Finding the thickness of a film with (110) faces at which WO2 (P4_2/mnm) reaches a set density of states near the Fermi level

The task is to find the thickness of a film with (110) faces at which WO2 (P4_2/mnm) has a density of states near the Fermi level of 0.579 states/eV per atom, within 0.010 states/eV per atom. The runs use PBEsol in VASP. At settings other than 3.5, 7, 10.5 and 14 Å, no runs are possible.

To begin, 10.5 Å is tried, giving 0.352 states/eV per atom.

One run cannot tell which way raises the value, so the next is at 7 Å. It gives 0.416 states/eV per atom.

The last step went the right way but not far enough, so the next run is at 3.5 Å, further on. It gives 0.585 states/eV per atom.

That result is close enough to the target of 0.579 states/eV per atom, and the search stops after three runs.